This example shows how to search for the shear strain between [11-20] and [1-100] that brings the mean nearest-neighbour distance of TaB2 (P6/mmm) to 2.000 Å, within 0.001 Å. Each run is a PBE calculation in VASP. You cannot pick any setting you like, though. A run can be carried out at 0, +1.12, +2.25 and +3.38 % only.

Our first calculation is at +3.38 %. The result is 1.983 Å. Our first run sat at one end of the range of settings, and the value it gave was too low. The only way forward is towards the other end, so we try +2.25 % next and obtain 1.991 Å. Using a linear estimate based on the last two runs, the target should lie at about +1.0 %. We try +1.12 %, the nearest available setting, which gives 2.000 Å. This is near enough to 2.000 Å, so we stop after three runs.